Calculations with PBE in GPAW 26.7.0 are used to establish the thickness of a film with (110) faces that gives BeO (P4_2/mnm) an electron affinity of 1.47 eV, to within 0.03 eV. Structural relaxation was carried out in advance with PBEsol. Calculations are available only at the settings 4.9, 8.2, 11.4 and 14.7 Å.

At 14.7 Å, a value of 0.97 eV is obtained.

At the outermost setting used in the first run, the value came out too low, which leaves only the settings on one side. Of these, 11.4 Å is taken next and gives 0.99 eV.

The change was in the right direction but too small. A run further on, at 8.2 Å, gives 1.01 eV.

The last step went in the right direction but not far enough, so 4.9 Å is tried next. It gives 1.48 eV.

The target of 1.47 eV is thus reached within the tolerance, and the search ends here.

The calculations referred to above are collected in the table that follows, listed in sequence.

```
thickness (Å)  electron affinity (eV)
14.7                             0.97
11.4                             0.99
8.2                              1.01
4.9                              1.48
```